Finding a crystal with a chosen volume per atom among crystals that contain aluminium

The aim is to find which of 15 crystals that contain aluminium has a volume per atom of 22.72 Å³, within 0.50 Å³. The volume per atom is calculated for one candidate at a time with PET-MAD-S 1.6 in UPET.

Each candidate's mean atomic mass is known in advance and is given in the following table.

```
candidate    structure  mean atomic mass (u)
AlGaHgO4           R3m                  51.6
Al3GaO6             Cm                  24.7
AlB3As2P2          R3m                  33.9
Al7GaP8             Pm                  31.6
AlCuW2O8          C2/c                  48.9
ZnAl4Pd           R-3m                  46.6
InAlSb2           P3m1                  96.3
GaAlP2              Pm                  39.7
GaAlAs2          F-43m                  61.6
KNa2AlF6         Fm-3m                  22.6
AlInB6As4P4         P1                  39.4
AlGa2N3             Cm                  34.7
Al2Ga3InAs6         Cm                  69.0
YAl2InN4          Pmmm                  39.2
TaAl4W          P4/mmm                  78.8
```

The next candidate was chosen using a trend from earlier results for crystals that contain aluminium: a higher mean atomic mass mostly goes with a larger volume per atom. For the first candidate, ZnAl4Pd, the result is 17.29 Å³. Too low, so a crystal with a higher mean atomic mass is tried: GaAlAs2, at 61.6 u, which gives 22.88 Å³. The search stopped here, since this crystal gives the required value within the tolerance.